This brief seeks the biaxial strain in the (001) plane that brings the band gap of GaP (zinc blende) to 0.9 eV within 0.1 eV, using PBEsol in GPAW. Runs can be performed only at 0, +1.2, +2.4 and +3.6 %.

A first run at 0 % yields 1.5 eV. The search began at one end of the range, where the value came out too high. Moving to the only side left, +2.4 % gives 1.1 eV.

By a linear estimate the target lies at about +3.6 %. The nearest setting is +3.6 %, and it returns 0.9 eV. This is within the tolerance, so the search ends.